# Search for the biaxial strain in the (010) plane at which Sn4TeSe3 (Cmmm) reaches a given density

Task: find the biaxial strain in the (010) plane at which the density of Sn4TeSe3 (Cmmm) reaches 6.3 g/cm³, within 0.1 g/cm³. Each run calculates the density with PET-OMat-S in UPET 0.3.1. The available settings are -2.4, -1.2, 0, +1.2 and +2.4 %. Runs at other settings are not possible.

The search starts at 0 % with a result of 6.0 g/cm³.

With the value too low, the search moves toward -2.4 % because stretching a crystal usually lowers its density. That run gives 6.3 g/cm³. With this result inside the tolerance, the search for 6.3 g/cm³ is complete.